Identifying crystals that contain carbon with a target density

This study searches 10 crystals that contain carbon for a density of 2.690 g/cm³ within 0.200 g/cm³. Each candidate is evaluated in turn with PBEsol as implemented in the unnamed code.

The table below lists the previously known mean atomic mass of each candidate.

| candidate | mean atomic mass (u) |
|---|---|
| SrMgC4 (Cmmm) | 27 |
| TiTaAlC (P6_3mc) | 67 |
| TaVC (P3m1) | 81 |
| V2Ge2SnC (I-4m2) | 63 |
| NbC (NiAs type) | 52 |
| HfVWC2 (R3m) | 87 |
| Nb6CN2 (P-31m) | 66 |
| Nb2CS (P6_3/mmc) | 57 |
| TiAlWC (P6_3mc) | 68 |
| ZrTa5Si3C3 (Cm) | 93 |

The choice of candidates is guided by the observation, from earlier results for crystals that contain carbon, that a higher mean atomic mass tends to coincide with a higher density. For the first candidate, TiTaAlC, the calculated density is 8.047 g/cm³. Since the result lies above the target, the next candidate should have a lower mean atomic mass. The choice is SrMgC4 (27 u), giving 2.661 g/cm³. The target is reproduced within the tolerance, and this crystal is accordingly selected.